Which of 11 crystals that contain tellurium has a band gap of 0.9 eV, within 0.1 eV? Calculations with G0W0@r2SCAN in VASP 6.6.1, one candidate at a time, can find out. The structures themselves come from an earlier relaxation with PBEsol. For every candidate, the mean atomic mass is known in advance, as follows.

| candidate | structure | mean atomic mass (u) |
|---|---|---|
| CdPb3Te2Se2 | R3m | 143 |
| SnPb3Te2Se2 | R3m | 144 |
| ZnPb3Te2Se2 | R3m | 138 |
| ZnCdTeSe | P3m1 | 96 |
| Zn2Be3CdTe3Se3 | P31m | 74 |
| ZnBe3Cd2Te3Se3 | P31m | 78 |
| MgCdTeSe | P3m1 | 86 |
| BeCdTeSe | P3m1 | 82 |
| In2Ag2Te3S | C2 | 108 |
| ZnBeTeSe | P3m1 | 70 |
| Li2In2Te3S | C2 | 82 |

A useful pattern holds for crystals that contain tellurium in earlier results: a higher mean atomic mass mostly comes with a smaller band gap. Starting with Li2In2Te3S, the calculation gives 2.6 eV. Too high, then. Next is ZnPb3Te2Se2, whose mean atomic mass of 138 u is higher, and it yields 0.5 eV. To bring the value up, a crystal with a lower mean atomic mass is chosen: In2Ag2Te3S, at 108 u. It gives 0.9 eV. This is the crystal the search was looking for, found after three runs.